**Searching among crystals of space group P2_1/m for a target bulk modulus**

Using PET-MAD-S 1.6 in UPET 0.3.1, we calculate the bulk modulus of 14 crystals of space group P2_1/m one by one until a value of 158 GPa, within 5 GPa, is found. For each candidate, the mean nearest-neighbour distance from earlier calculations is given in the table below.

```json
[
  {"candidate": "CuAu2Sn", "mean nearest-neighbour distance (Å)": 2.713},
  {"candidate": "ZrTiSi2", "mean nearest-neighbour distance (Å)": 2.533},
  {"candidate": "PdPtSi2", "mean nearest-neighbour distance (Å)": 2.434},
  {"candidate": "Sb2Te2Se", "mean nearest-neighbour distance (Å)": 2.886},
  {"candidate": "CdAg2Sn", "mean nearest-neighbour distance (Å)": 2.936},
  {"candidate": "Ti2SiGe", "mean nearest-neighbour distance (Å)": 2.521},
  {"candidate": "TaMoAs2", "mean nearest-neighbour distance (Å)": 2.549},
  {"candidate": "ReMoO6", "mean nearest-neighbour distance (Å)": 1.835},
  {"candidate": "ZrTiSiGe", "mean nearest-neighbour distance (Å)": 2.575},
  {"candidate": "ZrTaSi2", "mean nearest-neighbour distance (Å)": 2.529},
  {"candidate": "BaSeO3", "mean nearest-neighbour distance (Å)": 1.919},
  {"candidate": "VMoGe4", "mean nearest-neighbour distance (Å)": 2.562},
  {"candidate": "In6Se7", "mean nearest-neighbour distance (Å)": 2.722},
  {"candidate": "NbWSi4", "mean nearest-neighbour distance (Å)": 2.620}
]
```

Earlier results for crystals of space group P2_1/m show that those with a larger mean nearest-neighbour distance mostly have a lower bulk modulus. This tendency guides the choice among the candidates. For CdAg2Sn, the first candidate, the bulk modulus comes out as 70 GPa. This is too low, so a crystal with a smaller mean nearest-neighbour distance comes next: Ti2SiGe, whose mean nearest-neighbour distance is 2.521 Å. It gives 130 GPa. From the last two results, a linear estimate suggests a mean nearest-neighbour distance of about 2.327 Å. We therefore calculate PdPtSi2, whose mean nearest-neighbour distance of 2.434 Å is the closest left, and obtain 157 GPa. This value agrees with the target of 158 GPa within the tolerance, so this crystal is the one looked for.